The minimum direct gap of crystals that contain indium and the choice of a candidate

This search covers 14 crystals that contain indium. The target is a minimum direct gap of 1.312 eV, within 0.100 eV, calculated with r2SCANh in VASP for one candidate at a time. The crystal structures had been relaxed beforehand with a different method, PBEsol.

Known values of the mean atomic mass for the candidates are as follows.

```
candidate   structure  mean atomic mass (u)
Al2InN3          P3m1                 35.13
ScZnInO4          R3m                 41.31
ScInN2          P-4m2                 46.95
ScInN2             Pm                 46.95
Y3Al2InN6        P31m                 43.30
LaInO3           R-3c                 60.35
Al2Ga3InN6       P31m                 38.50
GaInSb2          P3m1                107.02
GaInAsP          P3m1                 72.61
Sc2GaInSe6         R3                 74.83
GaInCdO4          R3m                 51.56
InCuO2       P6_3/mmc                 52.59
GaInP2          P-4m2                 61.62
GaInAs2         P-4m2                 83.60
```

Previous calculations on crystals that contain indium show a tendency for the minimum direct gap to be smaller when the mean atomic mass is higher, and this informs the selection.

1. The first candidate is GaInAs2, whose minimum direct gap comes out as 0.811 eV.
2. As the value is below the target, Sc2GaInSe6 is tried next, having a lower mean atomic mass (74.83 u). It yields 1.367 eV.

This crystal is the one sought, and the search ends here.